Using r2SCAN+D3(BJ)-ATM in the unnamed plane-wave code, we search for the pressure at which the volume per atom of Li13Sn5 (P-3m1) equals 15.240 Å³ within 0.100 Å³. Keep in mind that runs exist for 0, 3, 6 and 9 GPa only.

The first run, at 0 GPa, gives 17.462 Å³. At this point the result is too high, and pressure lowers the volume per atom. The search therefore continues with 6 GPa, which yields 15.204 Å³. This lies within the tolerance of the target, so no further runs are needed. For exactly 15.240 Å³, interpolating between the runs gives a setting of about 5.90 GPa.